Here we search for the pressure that gives ScBO3 (R-3c) a density of 3.384 g/cm³, within 0.006 g/cm³. Each run is a calculation with PET-OMat-S in UPET. Only the settings 0, 1.5, 3 and 6 GPa can be used for the runs, so we have to pick from this list.

Our first run is at 6 GPa. It gives 3.477 g/cm³. The value so far is too high. Since pressure raises the density, the next run uses 3 GPa, and it gives 3.417 g/cm³. If we draw a straight line through the last two results, it hits the target at about 1.4 GPa. We run the nearest available setting, 1.5 GPa, and get 3.386 g/cm³. Good, that lies within the tolerance of the target value. The search ends here.